# Searching crystals that contain vanadium for a target maximum zone-centre phonon frequency without LO shift

In this example we had 15 crystals that contain vanadium and wanted to find one with a maximum zone-centre phonon frequency without LO shift of 791.9 cm⁻¹, within 20.0 cm⁻¹. We calculated the maximum zone-centre phonon frequency without LO shift with PET-OMat-S in UPET, one candidate at a time.

For each candidate, the volume per atom was available from earlier calculations, and we gathered these values into the table below.

\begin{tabular}{lrr}
\hline
candidate & structure & volume per atom (Å³) \\
\hline
ErVO4 & I-4m2 & 13.560 \\
NaVCuN2 & P-4m2 & 13.663 \\
Ti3VAl6Ni2 & P2/m & 14.507 \\
VC & WC type & 9.194 \\
VNi3Si8 & Cmmm & 13.808 \\
V2Te3 & R-3 & 25.051 \\
NbV3O8 & Cmmm & 10.943 \\
VPbO4 & Cmmm & 12.380 \\
Ta2VMoP4 & Pm & 15.191 \\
VWCN & P2/m & 9.597 \\
Ba2VAlO6 & Pmm2 & 12.746 \\
Sc3V3Bi2 & Amm2 & 20.365 \\
TiVSi2Ge2 & F222 & 14.457 \\
Hf2VCN2 & Imm2 & 11.095 \\
VGe2Pb & P3m1 & 23.651 \\
\hline
\end{tabular}

Our choice was guided by earlier results for crystals that contain vanadium. In those, a larger volume per atom had mostly come with a lower maximum zone-centre phonon frequency without LO shift.

The first candidate was Ba2VAlO6, and its maximum zone-centre phonon frequency without LO shift came out as 685.1 cm⁻¹.

The last value was too low, so we looked for a smaller volume per atom. With 9.597 Å³, VWCN fit, and it gave 795.1 cm⁻¹.

This was the crystal we had been looking for, so the search stopped here.